This workflow looks for the strain along [100] under uniaxial stress that brings the uniaxial stress of Zr3HfN4 (C2/m) to 4.889 GPa, with a tolerance of 0.500 GPa. The calculations use PBEsol in VASP 6.6.1. Runs are available only at the following settings: -1.5, -0.75, +0.75 and +1.5 %.

The first run, at -0.75 %, gives -2.549 GPa.

Because more stretching needs more tensile stress, and the value so far is too low, the workflow moves to +1.5 %. This run gives 5.103 GPa.

The search is complete after two runs, because this value is within the tolerance.

Interpolating the results gives about +1.437 % as the setting where exactly 4.889 GPa would be reached.